Crystals that contain bismuth screened for a target volume per atom

Which of 13 crystals that contain bismuth has a volume per atom of 10.934 Å³, within 0.700 Å³? We calculate the volume per atom for one candidate at a time. Each run uses PBEsol in VASP. The following table gives the known mean atomic mass of every candidate.

```
candidate              mean atomic mass (u)
CuAu3Bi4 (P2/m)                         186
AlGa3BiAs3 (Pm)                          84
TaNbBi2O8 (Pm)                           68
La2BiSb3 (Aem2)                         142
V4AlPd2Bi (Cm)                           82
TaNbGe2BiSb (Imm2)                      125
ZnSiBiSb (I2_12_12_1)                   106
YNiBi (half-Heusler)                    119
BaCaMg4Bi4 (P2/m)                       111
In3BiAsP (Imm2)                         110
ZrZn4Bi2P2 (P4/mmm)                      93
MnCoBi2O6 (P4mm)                         63
GaCdBiTe (R3m)                          130
```

Among crystals that contain bismuth, a higher mean atomic mass mostly goes with a larger volume per atom. This is known from earlier results. It guides the choice of candidates.

In3BiAsP is calculated first. Its volume per atom is 30.162 Å³. Too high. We move to a lower mean atomic mass and choose MnCoBi2O6 (63 u). The result is 11.364 Å³. The tolerance is met. We have found the crystal we were looking for.